Which of 12 crystals that contain silicon has a minimum direct gap of 2.7 eV, within 0.2 eV? To find out, we calculate the minimum direct gap with GLLB-SC in GPAW, one candidate at a time. The atomic positions and cell shapes come from an earlier relaxation with PBE. Here is the known mean atomic mass for each candidate:

| candidate | structure | mean atomic mass (u) |
|---|---|---|
| OsSi | P2_13 | 109 |
| SiGePbN4 | Pm | 52 |
| ZrSiC2 | Cm | 36 |
| TiSiO4 | I4_1md | 23 |
| SiSn | wurtzite | 73 |
| SiGe3O8 | C2 | 31 |
| SiGeO4 | P2_1/c | 27 |
| HfSi4C5 | Cm | 35 |
| MgCdSiGeO6 | R3 | 33 |
| Ge2SiN4 | Imma | 33 |
| Rb4Si2GeCS2 | Cm | 55 |
| MgZnSi2N4 | P2_1 | 25 |

Earlier results for crystals that contain silicon offer a useful guide: those with a higher mean atomic mass mostly have a smaller minimum direct gap. Our first calculation, for TiSiO4, gives 3.7 eV. The value lies above the target. A crystal with a higher mean atomic mass should help, so ZrSiC2 (36 u) is next, giving 0.8 eV. Drawing a straight line through the last two points suggests a mean atomic mass of roughly 27 u. The nearest remaining candidate is SiGeO4 (27 u), which gives 4.8 eV. The result is above the target, so we turn to a crystal with a higher mean atomic mass, namely HfSi4C5 (35 u), which gives 2.6 eV. With this result, the search is over: this is the crystal we wanted, found after four runs.